### Searching crystals that contain fluorine for a crystal with a wanted density

Among 11 crystals that contain fluorine, we look for a density of 6.411 g/cm³, allowing 0.100 g/cm³. Candidates are calculated one after another with PBE in the unnamed plane-wave code. For all candidates, the mean atomic mass is known in advance:

```json
[
  {"candidate": "Tl2SnF6 (P-3m1)", "mean atomic mass (u)": 71.3},
  {"candidate": "NiPtF6 (R-3)", "mean atomic mass (u)": 46.0},
  {"candidate": "MnCuRh2F12 (P-1)", "mean atomic mass (u)": 34.5},
  {"candidate": "ZnF2 (rutile)", "mean atomic mass (u)": 34.5},
  {"candidate": "ZnCuF4 (I4/mcm)", "mean atomic mass (u)": 34.2},
  {"candidate": "AlF3 (R-3c)", "mean atomic mass (u)": 21.0},
  {"candidate": "NiCuRh2F12 (P-1)", "mean atomic mass (u)": 34.8},
  {"candidate": "LaF3 (Fm-3m)", "mean atomic mass (u)": 49.0},
  {"candidate": "InOF (Fddd)", "mean atomic mass (u)": 49.9},
  {"candidate": "CoNiF4 (Cmmm)", "mean atomic mass (u)": 32.3},
  {"candidate": "Li2AgF4 (Cmmm)", "mean atomic mass (u)": 28.2}
]
```

In earlier results for crystals that contain fluorine, candidates with a higher mean atomic mass were mostly those with a higher density. This informs which one we try next. AlF3 comes first, and its density is 2.987 g/cm³. The result is below the target. Next is Tl2SnF6, with a higher mean atomic mass of 71.3 u, giving 6.426 g/cm³. That matches the target of 6.411 g/cm³, so this is the crystal sought.